Among 14 crystals of space group R-3, one with a minimum direct gap of 0.9 eV ± 0.2 eV is sought. Each candidate is calculated in turn, using r2SCAN+D3(BJ) in the unnamed plane-wave code.

The table below lists the formation energy of every candidate, taken from earlier calculations.

```
candidate,formation energy (eV/atom)
ZnGeO3,-1.79
InGeTe3,-0.27
La2MgHfO6,-3.67
La2MgTiO6,-3.61
MgPSe3,-0.74
GaInO3,-1.97
La2MgSiO6,-3.51
MgSnO3,-2.37
LiNbO3,-2.78
HfCdO3,-2.78
NaNbO3,-2.76
SiSbTe3,-0.14
MgHfO3,-3.45
HfZnO3,-2.85
```

Guide for the choice: in earlier results on crystals of space group R-3, those with a higher formation energy mostly had a smaller minimum direct gap.

1. First candidate: MgHfO3. Its minimum direct gap is 5.6 eV.
2. Above target. SiSbTe3, whose formation energy is higher at -0.14 eV/atom, gives 0.7 eV.

This crystal is the one sought. Search complete.